Out of 11 crystals that contain silicon, we want the one with a transverse speed of sound of 3.81 km/s within 0.10 km/s. The transverse speed of sound comes from MACE-MPA-0 calculations in MACE, done candidate by candidate. Below is the mean atomic mass of each candidate, known before the search starts.

```
candidate      structure  mean atomic mass (u)
Ta3Si4Ge2             C2                    89
WSi2              I4/mmm                    80
TiSi2SnO8             Pm                    29
ZrFe6SiGe5         P-6m2                    63
Ga4SiGeSe2           I-4                    67
Pt6Si2Ge            P31m                   144
NbWSi4            P4/mmm                    65
Ti3Ni3SiGe2          P-6                    55
CoNiPtSi6           Imm2                    53
Ba2SiGe             Amm2                    94
Lu2TaNbSi4O16      P-4m2                    41
```

Earlier results tell us that for crystals that contain silicon, the transverse speed of sound is mostly lower when the mean atomic mass is higher. That guides the choice here.

1. Our first calculation is for Pt6Si2Ge: 1.60 km/s.
2. Too low. The next candidate is Ta3Si4Ge2, with a lower mean atomic mass of 89 u, and it gives 3.79 km/s.

This is close enough to the target of 3.81 km/s, and the search ends with this crystal after two runs.